## Control of the mean nearest-neighbour distance of Fe2Ni5Pt (Pmm2) by the strain along [001] under uniaxial stress

The aim is to find the strain along [001] under uniaxial stress that brings the mean nearest-neighbour distance of Fe2Ni5Pt (Pmm2) to 2.478 Å within 0.001 Å. We calculate this with PBEsol in VASP. We compute this quantity only at 0, +1, +2 and +3 %.

Starting at 0 %, we obtain a value of 2.475 Å. Because stretching a crystal usually moves its atoms apart and the present value is too low, we choose +2 % as the next setting. It gives 2.482 Å. A straight line through the last two runs reaches the target at about +0.9 %. The nearest available setting, +1 %, gives 2.478 Å. With this value inside the tolerance around the target of 2.478 Å, the search concludes.